## How the strain along [1-100] under uniaxial stress changes the transverse strain of ZnHgSe2 (P3m1)

Here is our question. At which strain along [1-100] under uniaxial stress does the transverse strain of ZnHgSe2 (P3m1) reach -0.400 %, within 0.080 %? We answer it with PBEsol calculations in VASP 6.6.1. Only the following settings can be chosen for a run: -2.4, -1.2, +1.2 and +2.4 %.

First we try +2.4 %. We obtain -0.805 %. The current value is too low. Here the physics helps, since a crystal that is stretched in one direction usually shrinks across it. The next setting is therefore +1.2 %. It gives -0.414 %. This value lies within the tolerance. The search ends after two runs.